The question is which of 15 crystals that contain lithium has a density of 2.8 g/cm³, within 0.2 g/cm³. I calculated the density with LDA in SIESTA 5.4.2, one candidate at a time.

Known mean atomic mass for all candidates:

\begin{tabular}{lrr}
\hline
candidate & structure & mean atomic mass (u) \\
\hline
Li2PtH2 & I4/mmm & 42 \\
LiNbO3 & R3m & 30 \\
LiInBi7SbTe14 & Pm & 146 \\
Li2S & P6\_3/mmc & 15 \\
LiIn2Ir & Heusler & 107 \\
LiMg2Pt & P6\_3/mmc & 63 \\
Li3VO4 & Pmn2\_1 & 17 \\
Li4Cr3NiO8 & R-3m & 23 \\
CaLiAlP2 & Pmmm & 27 \\
LiNi2Sn & Heusler & 61 \\
Li2PdH4 & I4/mmm & 18 \\
LiAgGeN2 & P-4m2 & 43 \\
Na7LiS4 & P-43m & 25 \\
BaLiF3 & cubic perovskite & 40 \\
LiYO2 & P6\_3/mmc & 32 \\
\hline
\end{tabular}

Earlier results for crystals that contain lithium show that a higher mean atomic mass mostly goes with a higher density, so that's a useful guide for picking the next candidate.

The first calculation is for LiYO2. It gives 3.6 g/cm³.

That's too high, so next is a crystal with a lower mean atomic mass: Li4Cr3NiO8, at 23 u. It gives 4.7 g/cm³.

Li4Cr3NiO8 went in the opposite direction to what the mean atomic mass suggested, so the mean atomic mass is only a rough guide. Since the result is above the target, I picked a crystal with a lower mean atomic mass, Li2S with 15 u, and got 1.7 g/cm³.

From the last two results, a linear estimate gives a mean atomic mass of about 18 u. Of the remaining crystals, Li2PdH4 is nearest with 18 u. Its result is 3.4 g/cm³.

Too high. Moving to a lower mean atomic mass, the next candidate is Li3VO4 (17 u), which gives 2.8 g/cm³.

This one meets the target of 2.8 g/cm³, so the search ends here after five runs.